# Finding the pressure that gives SiGeO4 (Imm2) a chosen minimum direct gap

Suppose we need the minimum direct gap of SiGeO4 (Imm2) to be 4.38 eV, within 0.01 eV. We find the pressure that achieves this by calculating with PBE in GPAW 26.7.0 at one setting after another. Keep in mind that a different method, r2SCAN, was used to relax the crystal structures before these calculations were done. Runs were not possible at arbitrary settings. We could use 0, 2.5, 5 and 7.5 GPa and no others.

At 2.5 GPa, the starting point, the calculation yields 4.58 eV. The value is too high so far. Since one result says nothing about the direction, we try a second setting, 0 GPa, and obtain 4.38 eV. This meets the target within the tolerance, and the search stops here. All together, two runs were made.